## Finding the biaxial strain in the (001) plane that gives NiW (P4/mmm) a chosen density

Our task is to find the biaxial strain in the (001) plane for which the density of NiW (P4/mmm) comes to 15.63 g/cm³, allowing a deviation of 0.02 g/cm³. The calculations are done with PBEsol in VASP. Keep in mind that the search is limited to the settings -1.6, -0.8, 0, +0.8 and +1.6 %, because runs can only be carried out at these.

We begin at 0 % and obtain 15.53 g/cm³. The result so far is too low. Since stretching a crystal usually lowers its density, the next setting should lie on the side that corrects this, so we ran -1.6 %, which gave 15.70 g/cm³.

A linear estimate from the last two runs puts the target at roughly -0.94 %. The nearest setting available is -0.8 %, and the run there yields 15.62 g/cm³. That is close enough to the target of 15.63 g/cm³, and no further runs were needed. In total the search took three runs.

The table below lists every run described above, in the order in which it was made.

```
strain (%)  density (g/cm³)
0                     15.53
-1.6                  15.70
-0.8                  15.62
```